### Crystals of space group P2/m screened by longitudinal speed of sound

Starting from 15 crystals of space group P2/m, candidates were calculated one by one with MACE-MPA-0 in MACE to find one with a longitudinal speed of sound of 4.8 km/s, within 0.1 km/s. The table below lists the volume per atom of the candidates, taken from earlier calculations.

| candidate | volume per atom (Å³) |
|---|---|
| Co3PtTe4 | 19.1 |
| TiTaNb2Re4 | 16.0 |
| CoNi2Cu | 11.2 |
| ZnGaFe6 | 12.4 |
| Y4SbClO4 | 18.7 |
| Sn4Pb2Se3S3 | 27.3 |
| CoCu2AuSn4 | 19.8 |
| SrLi8CdB4O12 | 10.7 |
| Fe3NiPt3Ir | 13.9 |
| GaInCu2O4 | 12.9 |
| Fe5Co2NiPt2 | 12.7 |
| In2NiAg | 20.4 |
| K6BrCl5 | 33.5 |
| Y4PClO4 | 17.1 |
| Al3Cu3AgPt5 | 14.3 |

For crystals of space group P2/m, earlier results indicated that the longitudinal speed of sound is mostly lower where the volume per atom is larger. This was used to pick candidates.

Al3Cu3AgPt5 was taken as the first candidate. Its longitudinal speed of sound was 4.6 km/s. Being too low, this pointed to a crystal with a smaller volume per atom. The choice was GaInCu2O4, with 12.9 Å³, and it gave 5.6 km/s. The straight line through the two latest results met the target at a volume per atom of about 14.0 Å³, and Fe3NiPt3Ir, at 13.9 Å³, was the nearest candidate left. It gave 4.9 km/s. The value was within the tolerance, so this crystal was taken as the result of the search.